Exercise: search 13 crystals that contain sulfur for a formation energy of -1.340 eV/atom. The tolerance is 0.050 eV/atom. We calculate one candidate at a time with PBE in VASP 6.6.1. We already have the mean atomic mass for each crystal. It is shown in the table.

| candidate | structure | mean atomic mass (u) |
|---|---|---|
| Hg2Sn2TeS3 | Pmmm | 108 |
| Fe4Te3S5 | R3 | 64 |
| ZnCd2Se2S | Imm2 | 80 |
| NaBiSeS | R3m | 86 |
| TiS | R-3m | 40 |
| Nd3MnAlS7 | P6_3 | 62 |
| Pb5Se3S2 | C2/m | 134 |
| Zn3CdTe3S | Pmm2 | 90 |
| Zn4SeS3 | P3m1 | 55 |
| In2TlSbS4 | I-42m | 86 |
| MnSO4 | Cmcm | 25 |
| TiS | NiAs type | 40 |
| InAuSeS | I2_12_12_1 | 106 |

Earlier results for crystals that contain sulfur show a trend. Those with a higher mean atomic mass mostly have a higher formation energy. We use this to guide the choice. The search begins with InAuSeS, which gives -0.292 eV/atom. We are above the target. We therefore move to a lower mean atomic mass. The candidate Zn4SeS3 has 55 u and gives -0.769 eV/atom. The result exceeds the target. The next candidate should have a lower mean atomic mass. We take TiS (R-3m), whose mean atomic mass is 40 u, and obtain -1.340 eV/atom. The result agrees with the target -1.340 eV/atom within the tolerance. The search ends with this crystal after three runs.